So for PbSe (rock salt), we're looking for the pressure where the linear thermal expansion coefficient at 300 K comes out at 14.1 ×10⁻⁶/K, within 0.4 ×10⁻⁶/K. The runs are PBEsol, done in Quantum ESPRESSO 7.5. Runs are possible at 0, 2, 4 and 6 GPa. That's the full list.

We start at 0 GPa. That gives 18.2 ×10⁻⁶/K. Too high at the extreme setting. So we can drop that end and look only the other way. 2 GPa is next. The result is 14.1 ×10⁻⁶/K. That is within the tolerance. We stop here.